So here's the problem: of 11 crystals that contain vanadium, which one has a formation energy of -0.69 eV/atom, to within 0.08 eV/atom? We'll compute the formation energy one candidate at a time, with r2SCAN in GPAW 26.7.0. Here's the mean atomic mass of each candidate, known before we start.

```
candidate,mean atomic mass (u)
VHO2 (Cmcm),20.99
TaVCo6 (P-6m2),73.19
Nb2VWO8 (Cmm2),45.72
Ti2VN3 (I4/mmm),31.45
Ta3VS10 (Amm2),65.31
Hf2NbVN4 (Cm),69.61
TaNbVCN2 (Amm2),60.80
TaNbVN3 (P3m1),61.14
VMoSi2Ge2 (Aem2),58.05
HfV2 (cubic Laves),93.46
Li6VBr8 (Fm-3m),48.79
```

The choice is guided by earlier results for crystals that contain vanadium, in which a higher mean atomic mass mostly came with a higher formation energy. Let's begin with TaNbVN3. Its formation energy is -1.05 eV/atom. The value is below the target, so we move to TaVCo6, with its higher mean atomic mass of 73.19 u. It gives -0.01 eV/atom. Fitting a straight line through the last two results gives a mean atomic mass near 65.31 u. We pick Ta3VS10, at 65.31 u, the nearest one left, and get -0.74 eV/atom. Since the result is within the tolerance of the target value, this is the crystal we wanted.